# Point defects in crystals that contain indium: locating a crystal with a chosen defect formation energy

We look among 15 point defects in crystals that contain indium for one with a defect formation energy of 3.2 eV, within 0.3 eV. The defect formation energy is calculated for one candidate at a time, with PET-OMat-S in UPET. The table lists the outward shift of the neighbours of each candidate, taken from earlier calculations.

```
candidate    crystal structure                                                      defect  mean outward shift of neighbours (Å)
Al4InN5                   R-3m                  Al vacancy (site 2 of 2), cell of 39 atoms                                 0.089
In4AuPt                   R-3m                                Au vacancy, cell of 23 atoms                                -0.110
GaInCdO4                  Imma                         Cd-on-In antisite, cell of 28 atoms                                 0.088
Al4InAs2P3                 R3m  Al-on-P antisite (next to 3 Al and 1 In), cell of 40 atoms                                 0.146
Al2Ga3InP6               P-4m2                          P-on-Al antisite, cell of 24 atoms                                 0.013
InAg3                    P-3m1        Ag vacancy (next to 9 Ag and 3 In), cell of 35 atoms                                -0.029
GaIn5As5P                 P3m1                  As vacancy (site 5 of 5), cell of 35 atoms                                -0.204
Ga3In3SbAs5               P3m1                  Ga vacancy (site 1 of 3), cell of 35 atoms                                -0.108
YSc2InN4                 I-4m2                                 Y vacancy, cell of 31 atoms                                 0.084
Ti4In2CN                 P-3m1                                In vacancy, cell of 31 atoms                                 0.001
Sc2AlIn2N5                C2/m                                In vacancy, cell of 29 atoms                                 0.108
Ca4In4SbAs3                R3m                  Ca vacancy (site 2 of 2), cell of 23 atoms                                -0.008
Al3InO6                     R3                         Al-on-In antisite, cell of 40 atoms                                -0.163
AlInAsP                   Pmm2                         As-on-In antisite, cell of 32 atoms                                -0.011
In2SnTe                  I-42d                                In vacancy, cell of 31 atoms                                -0.324
```

This trend holds for point defects in crystals that contain indium in earlier results: a larger outward shift of the neighbours mostly means a higher defect formation energy. It guides the next choice.

First, the Ag vacancy in InAg3: the defect formation energy is 0.7 eV. Since the value is too low, we try the Al vacancy in Al4InN5. Its outward shift of the neighbours of 0.089 Å is larger. The result is 7.3 eV. A linear estimate from the last two results points to an outward shift of the neighbours near 0.016 Å. The closest remaining candidate is the P-on-Al antisite in Al2Ga3InP6 (0.013 Å). Its result is 3.0 eV. This crystal matches the target of 3.2 eV. No further candidates are needed.